The question for GaIn5As6 (P-4m2) is at which pressure its density reaches 5.87 g/cm³, within 0.01 g/cm³. We answer it with LDA calculations in GPAW. The available settings are 0, 0.5, 1 and 1.5 GPa, and any answer must come from this list.

Our first calculation was done at 0 GPa. It gives 5.73 g/cm³. Our current value was too low. Physics helps here: pressure raises the density. That fixes the side of the next setting, 1 GPa, and the run there gave 5.82 g/cm³. A straight line through the last two runs reaches the target at about 1.56 GPa. The nearest setting available is 1.5 GPa, and it gives 5.87 g/cm³. This result is inside the tolerance, so the search is complete.